**Screening crystals that contain sulfur for a specified transverse speed of sound**

Among 9 crystals that contain sulfur, a transverse speed of sound of 2.569 km/s, within 0.020 km/s, is sought. Each candidate is calculated in turn with PET-MAD-S 1.6 in UPET.

Earlier calculations give the volume per atom for each candidate, as follows.

| candidate | volume per atom (Å³) |
|---|---|
| AlGaIn2S6 (R3) | 19.83 |
| Pb3SeS2 (C2/m) | 27.67 |
| BeCd3SeS3 (P3m1) | 23.34 |
| AlGaAg2S4 (I-4) | 21.40 |
| Mg3Zn6Cd3Se11S (P31m) | 24.82 |
| BeAg2PbS4 (I-42m) | 21.97 |
| SnPb2TeS2 (P3m1) | 28.66 |
| AlCd2AgS4 (Pmn2_1) | 23.27 |
| Cu2GeSe2S (Imm2) | 20.49 |

Among crystals that contain sulfur, those with a larger volume per atom have mostly had a lower transverse speed of sound in earlier results, and the search uses this. The first candidate is SnPb2TeS2, with a transverse speed of sound of 1.844 km/s. The result lies below the target, so AlGaIn2S6 is tried next, as its volume per atom is smaller (19.83 Å³). It gives 2.556 km/s. That is close enough to the target, and this crystal is the one looked for.